### Matching a desired effective hole mass within a set of crystals of four elements

We look for a crystal among 10 crystals of four elements whose effective hole mass is 0.42 mₑ, to within 0.02 mₑ. Each candidate is calculated in turn with PBE, using VASP 6.6.1.

Earlier calculations provide the band gap for every candidate, as summarised below.

| candidate | structure | band gap (eV) |
|---|---|---|
| CaZrAl2O6 | P4/mmm | 1.75 |
| Lu2AlGa2N5 | I4mm | 0.64 |
| Mg2Zn3Se2S3 | R3m | 1.52 |
| Be2Hg2SeS3 | P3m1 | 0.45 |
| AlGaIn4N6 | Cm | 0.35 |
| Zn2GaIn3O8 | Cm | 0.80 |
| Zn3Cd5SeS7 | P3m1 | 0.67 |
| Sc3Al2GaN6 | C2/m | 1.04 |
| Mg2SiSnP4 | I-4 | 1.64 |
| Y2ScInN4 | Cccm | 0.81 |

Since earlier results for crystals of four elements show that a larger band gap mostly goes with a larger effective hole mass, the band gap serves as a guide in this search.

For Be2Hg2SeS3, the first crystal calculated, the result is 0.27 mₑ.

This is too low, so a crystal with a larger band gap is next: Y2ScInN4, whose band gap is 0.81 eV. It gives 0.41 mₑ.

It matches the target of 0.42 mₑ within the tolerance, and the search stops after two runs.